# Matching a required formation energy within crystals of space group Imm2 that contain sulfur

Which of 14 crystals of space group Imm2 that contain sulfur has a formation energy of −0.979 eV/atom, within 0.050 eV/atom? The formation energy is calculated with SevenNet-l3i5 in SevenNet for one candidate at a time.

For all candidates, the mean atomic mass is already available, as listed below.

```
candidate,mean atomic mass (u)
Mg3Se2S,43.8
Cd5TeSe2S2,91.2
CdHg4S5,107.5
GeBi2Te2S2,115.7
ZnCdHgS3,79.1
GeAs2Te2S2,77.4
ReSnTe2S2,104.0
Hg5TeSe2S2,135.3
MoSnTe2S2,89.0
LiNbSO,37.0
K4HfCS6,44.9
Zn5TeSe2S2,67.7
Zn3Se2S,64.4
Cd7Te2Se2S3,92.6
```

For crystals of space group Imm2 that contain sulfur, earlier results indicate that the mean atomic mass and the formation energy mostly rise together: a higher mean atomic mass tends to accompany a higher formation energy. The choice of candidates follows this.

The first candidate is Zn5TeSe2S2, with a formation energy of −0.683 eV/atom.

Because the result is too high, K4HfCS6 is calculated next. Its mean atomic mass of 44.9 u is lower, and it yields −0.981 eV/atom.

This crystal fulfils the condition, which concludes the search.